Searching crystals that contain palladium for a target volume per atom

The search is for a crystal among 15 crystals that contain palladium whose volume per atom is 25.138 Å³, within 0.400 Å³. Candidates are calculated one at a time with PBE in SIESTA. For all candidates, the mean atomic mass is known beforehand. It is listed below.

| candidate | structure | mean atomic mass (u) |
|---|---|---|
| MnPd3 | Cu3Au type | 94 |
| PdPt3Bi3Sb5 | P1 | 161 |
| Co2NiPdSi3Ge | Pm | 55 |
| Ti2Pd3 | Cmcm | 83 |
| PdPt2Se3 | Cmc2_1 | 122 |
| Pd4Si3Ge | P2_1/m | 73 |
| HgPd2Se3 | P-3m1 | 108 |
| Al2CuPd | P-3m1 | 56 |
| LiY3Mg2Pd2 | R-3m | 67 |
| NiPdGe2 | Pmc2_1 | 78 |
| PdPt5SiGe2 | Amm2 | 139 |
| CoPdSi2 | P4mm | 55 |
| Ni3PdGe4 | Pm | 72 |
| CaPd5 | P6/mmm | 95 |
| Ti3PdSi2Ge2 | Pm | 56 |

Since earlier results for crystals that contain palladium mostly pair a higher mean atomic mass with a larger volume per atom, the candidates are chosen accordingly.

The search starts with Ti3PdSi2Ge2, which gives 16.382 Å³.

The value falls short of the target, so the search moves to a higher mean atomic mass, taking PdPt5SiGe2 (139 u). Its result is 15.535 Å³.

Contrary to the rule of thumb, the result for PdPt5SiGe2 moved away from the target. The mean atomic mass does not settle the matter, so further candidates follow. Since the value is too low, PdPt3Bi3Sb5 is chosen next for its higher mean atomic mass of 161 u. It yields 24.968 Å³.

With this result the search is complete after three runs, and this crystal is the one sought.